### A target bulk modulus among crystals that contain barium

Which of 14 crystals that contain barium has a bulk modulus of 28.72 GPa, within 5.00 GPa? To answer this, candidates are calculated one after another with MACE-MPA-0 in MACE 0.3.16. The formation energy of each candidate is known from earlier calculations and is listed in the table below.

```
candidate,structure,formation energy (eV/atom)
BaLaZn2Ge2,P-6m2,-0.60
BaSrMg4Bi4,P-3m1,-0.60
Ba2Zr3SnO9,P4/mmm,-3.06
Ba5Si3,I4/mcm,-0.33
Ba4TiNbSn2O12,I4/mmm,-2.73
Ba3ZrSn2O9,P-3m1,-2.69
BaSrO4,I422,-1.86
BaSrZr2O6,Amm2,-3.37
Ba4SrO5,I4/m,-2.63
Ba2SrHf3O9,P4/mmm,-3.53
Ba3PbS4,Pm-3m,-1.68
Ba2Sr2Si5Sn3,Cm,-0.37
BaSO4,F-43m,-2.29
BaSrZrGeO6,F-43m,-2.88
```

The choice was guided by earlier results for crystals that contain barium, among which those with a higher formation energy mostly have a lower bulk modulus.

1. The first calculation, for BaSO4, gives 48.66 GPa.
2. The value lies above the target. The next candidate, BaSrO4, has a higher formation energy of -1.86 eV/atom and gives 84.14 GPa.
3. The result for BaSrO4 moved away from the target, against the rule of thumb, so the formation energy is not all that counts. The search continues. Since the value is too high, the next candidate is BaSrMg4Bi4, with a higher formation energy of -0.60 eV/atom. Its result is 34.16 GPa.
4. A linear estimate from the last two results points to a formation energy of about -0.46 eV/atom. The closest remaining candidate is Ba2Sr2Si5Sn3, with -0.37 eV/atom, which gives 44.77 GPa.
5. The result of Ba2Sr2Si5Sn3 goes against the rule of thumb and lies further from the target, so the formation energy does not explain everything. The search continues. Since the value is too high, the next candidate is Ba5Si3, with a higher formation energy of -0.33 eV/atom. Its result is 27.40 GPa.

The search stopped here, since this crystal gives the required value within the tolerance.